Among 11 films with (11-20) faces that contain tin, which one has a surface energy of 0.75 J/m², within 0.06 J/m²? We calculate the surface energy one candidate at a time with PET-OMAD-S in UPET 0.3.1.

Here is the mean nearest-neighbour distance for each candidate, taken from earlier calculations:

| candidate | crystal structure | film | mean nearest-neighbour distance (Å) |
|---|---|---|---|
| CdSn2As2(11-20) | R-3m | 6.1 Å | 2.7085 |
| CuAuSn2(11-20) | P-3m1 | 8.6 Å | 2.6367 |
| AgAu2Sn(11-20) | P-6m2 | 6.2 Å | 2.7253 |
| SnPb4Se5(11-20) | R-3m | 6.4 Å | 2.8131 |
| InAgSn(11-20) | P3m1 | 5.2 Å | 2.8267 |
| Si3SnC4(11-20) | P3m1 | 8.0 Å | 1.8687 |
| Zr2SnC(11-20) | P6_3/mmc | 6.7 Å | 2.3774 |
| AuSn(11-20) | NiAs type | 8.6 Å | 2.7857 |
| ZnSnAsP(11-20) | R3m | 8.3 Å | 2.4305 |
| MgSnN2(11-20) | P-6m2 | 7.5 Å | 2.1050 |
| MgSnSeS(11-20) | R3m | 7.8 Å | 2.5221 |

Earlier results for films with (11-20) faces that contain tin show that a larger mean nearest-neighbour distance mostly goes with a lower surface energy, and we use that to pick the next candidate. The first calculation is for MgSnN2(11-20), and the result is 1.14 J/m². The value lies above the target. A crystal with a larger mean nearest-neighbour distance should help, so Zr2SnC(11-20) (2.3774 Å) is next, giving 2.06 J/m². For Zr2SnC(11-20) the rule of thumb fails, and the result drifts away from the target. So the mean nearest-neighbour distance isn't everything, and we carry on. We're above the target, so we pick InAgSn(11-20), whose mean nearest-neighbour distance of 2.8267 Å is larger. That gives 0.55 J/m². Following a straight line through the last two results lands at a mean nearest-neighbour distance near 2.7672 Å. AuSn(11-20), at 2.7857 Å, is the nearest remaining match, and it gives 0.78 J/m². So this is the crystal we were looking for.